For AlBN2 (Amm2), the density is to reach 2.75 g/cm³, within 0.01 g/cm³. The pressure needed for this is found with PBE+D3(BJ) calculations in Quantum ESPRESSO 7.5. Runs are available only at 0, 2, 4 and 6 GPa.

At 0 GPa, the first run gives 2.54 g/cm³. So far the value is too low. It is known that pressure raises the density. The search therefore moves to 4 GPa, which gives 2.75 g/cm³. That is within the tolerance, so no further run is needed.